Ge (diamond): adjusting share of Ge replaced by Si to reach a target mean nearest-neighbour distance

Target: a mean nearest-neighbour distance of 2.3821 Å for Ge (diamond), with a tolerance of 0.0050 Å. The setting to vary is the share of Ge replaced by Si, and the calculations use MACE-MPA-0 in MACE 0.3.16. Only the settings 0, 25, 50, 75 and 100 % are available, so the search is limited to these values.

First setting: 25 %. Result: 2.4299 Å. Too high so far. To learn which way to move, we add a run at 50 %, which gives 2.4157 Å. The step helped but was too small. A run further along, at 75 %, gives 2.3834 Å. This is within the tolerance, so the search ends here.